For HfTi3O8 (Pmmm), runs with PBEsol in GPAW 26.7.0 were used to locate the strain along [010] under uniaxial stress that gives a density of 5.65 g/cm³ ± 0.01 g/cm³. Results exist for the settings -0.8, 0, +0.8 and +1.6 % only. Intermediate settings were not computed.

A first calculation at 0 % gives 5.69 g/cm³.

As stretching a crystal usually lowers its density, and the value obtained so far was too high, the search continued with +0.8 %. The result was 5.66 g/cm³. As the result falls within the tolerance, the search is complete.